Stillinger-Weber calculations in LAMMPS, done one candidate at a time, are used to find which of 17 crystals of space group I-4m2 that contain tellurium has a minimum optical phonon frequency within 1.00 cm⁻¹ of 34.73 cm⁻¹.

The table gives the known mean atomic mass of every candidate.

| candidate | mean atomic mass (u) |
|---|---|
| Zn3TeSe2 | 80 |
| Cd5TeSe4 | 101 |
| Cd5Te2S3 | 91 |
| Zn3Hg2Te5 | 124 |
| Zn2HgTe2Se | 111 |
| Zn5Te4Se | 92 |
| ZnCd4Te4Se | 110 |
| Hg5Te3Se2 | 154 |
| Hg5TeS4 | 126 |
| Cd5Te3Se2 | 110 |
| CdHg4Te5 | 155 |
| Cd5TeSe2S2 | 91 |
| Cd2HgTe2Se | 127 |
| Hg5TeSe4 | 145 |
| Zn5TeSe2S2 | 68 |
| Cd2HgTe3 | 135 |
| Zn5Te2SeS2 | 73 |

Earlier results for crystals of space group I-4m2 that contain tellurium show that those with a higher mean atomic mass mostly have a lower minimum optical phonon frequency, and we use this to guide the choice.

First, Zn5Te2SeS2 is calculated, with a result of 59.04 cm⁻¹. The result is too high. Going to a higher mean atomic mass leads us to Zn3Hg2Te5 (mean atomic mass 124 u), with a result of 34.70 cm⁻¹. The result is within the tolerance, so this is the crystal we were looking for.